Among 8 crystals of four elements, a crystal is sought whose density of states near the Fermi level equals 0.133 states/eV per atom, within 0.020 states/eV per atom. Each candidate is calculated in turn with r2SCAN in VASP. The crystal structures were relaxed beforehand with r2SCAN+rVV10. The mean atomic mass is already known for every candidate and is listed below.

| candidate | mean atomic mass (u) |
|---|---|
| AlSbAsP (R3m) | 63.66 |
| FeCoPI (Pmm2) | 68.16 |
| Al3AsSeS2 (Cm) | 42.71 |
| Ga2TeI2O (Pmm2) | 89.47 |
| Re2Te2SeS (P3m1) | 123.11 |
| Si4Ge2SnC3 (Imm2) | 41.23 |
| InBPN (Pmm2) | 42.65 |
| ZrMoTe2Se2 (Pm) | 100.05 |

For crystals of four elements, earlier results indicate that the density of states near the Fermi level is mostly higher where the mean atomic mass is higher. This trend guides the choice.

For the first candidate, ZrMoTe2Se2, the density of states near the Fermi level comes out as 0.537 states/eV per atom. Too high a result leads to Al3AsSeS2, a candidate with a lower mean atomic mass (42.71 u). The calculation gives 0.384 states/eV per atom. Because the last result is too high, Si4Ge2SnC3 is chosen next for its lower mean atomic mass, 41.23 u. It yields 0.144 states/eV per atom. Since its value falls within the tolerance, this crystal is the one sought.